The search covers 11 crystals that contain chlorine and looks for a density of 4.03 g/cm³ within 0.20 g/cm³. Each candidate is calculated in turn with PET-OMat-S+D3(BJ) in UPET 0.3.1. The following table gives the mean atomic mass of every candidate, known in advance.

| candidate | structure | mean atomic mass (u) |
|---|---|---|
| MgCdCl4 | P2/m | 46.4 |
| Bi4AsTe4Cl | C2/m | 145.7 |
| NbBiCl8 | C2/m | 58.5 |
| Na2La2SbCl5 | I4/mmm | 62.3 |
| Ca4Cd4As3PCl4 | P-6m2 | 63.0 |
| NiBrCl | R3m | 58.0 |
| Sn2AsPCl2 | Pm | 69.0 |
| Au5HCl4 | I4/mmm | 112.8 |
| Hf2BrN2Cl | R3m | 83.4 |
| CsTlICl | P4mm | 124.9 |
| LiGaCl4 | C2/m | 36.4 |

In earlier results on crystals that contain chlorine, mean atomic masses and densities mostly rise together, a higher mean atomic mass going with a higher density. The search relies on this.

The search starts with CsTlICl, whose density comes out as 4.57 g/cm³. To lower the result, Hf2BrN2Cl is tried, with a lower mean atomic mass of 83.4 u. It gives 7.90 g/cm³. The step to Hf2BrN2Cl led away from the target, which shows that mean atomic mass is only a rough guide. The search proceeds. Since the value is too high, the next candidate is LiGaCl4, whose mean atomic mass is lower (36.4 u). Result: 2.88 g/cm³. Linear estimate: mean atomic mass of about 47.2 u. Nearest remaining candidate: MgCdCl4 (46.4 u), giving 3.25 g/cm³. The linear estimate from the last two results is a mean atomic mass of about 67.5 u. The closest candidate left is Sn2AsPCl2, at 69.0 u, which gives 3.93 g/cm³. This crystal is the one sought, and the search ends.